For Sr2PtS2O2 (Imm2), we look for the pressure that gives a lattice parameter a of 4.0331 Å within 0.0070 Å. The lattice parameter a is calculated with PBE, using SIESTA. Only the following settings can be used in a run: 0, 3, 6 and 9 GPa.

We start at 0 GPa. The result is 4.1317 Å.

The next run uses 3 GPa and gives 4.0797 Å. This choice follows from two facts: the value so far is too high, and pressure usually shortens the lattice parameters.

A linear estimate from the last two runs puts the target near 5.7 GPa. We use the closest available setting, 6 GPa. It gives 4.0353 Å.

This lies within the tolerance around the target, and the search is complete after three runs.